Locating the biaxial strain in the (0001) plane at which Al3GaInAs5 (R3m) attains a prescribed minimum direct gap

Calculations with PBE in VASP 6.6.1 are used to determine the biaxial strain in the (0001) plane at which Al3GaInAs5 (R3m) attains a minimum direct gap of 0.300 eV, to within 0.005 eV. It should be kept in mind that the available settings are restricted to -0.75, 0, +0.75 and +1.5 %, and no calculation can be performed between or beyond them.

Starting at +1.5 %, one obtains 0.261 eV. The search began at an end of the available settings, where the result proved too low. With every remaining option on the opposite side, the natural next step was 0 %, and it produced 0.333 eV.

A linear estimate from the last two results places the target at about +0.69 %, so the next run is made at +0.75 %, the closest setting available, and gives 0.299 eV. That is close enough to 0.300 eV, so no further run is needed.

For reference, the table below lists every run discussed so far, arranged in the sequence in which each was made.

| strain (%) | minimum direct gap (eV) |
|---|---|
| 1.5 | 0.261 |
| 0 | 0.333 |
| 0.75 | 0.299 |